### Finding the thickness of a film with (001) faces that gives LaNbO4 (I4_1/a) the wanted ionisation energy

At which thickness of a film with (001) faces does the ionisation energy of LaNbO4 (I4_1/a) reach 7.130 eV, within 0.005 eV? We answer this with LDA calculations in VASP 6.6.1. The crystal structures used here are relaxed beforehand with PBE. We pick the answer from 5.9, 8.8, 11.7 and 14.7 Å, because those are the only settings we can run.

Our first run uses 8.8 Å and returns 7.218 eV.

Since the value is too high and one point gives no direction, we add a run at 11.7 Å, which yields 7.225 eV.

That step takes us away from the target, so we go the other way, to 5.9 Å, and obtain 7.128 eV.

The result falls within the tolerance, and we stop after three runs.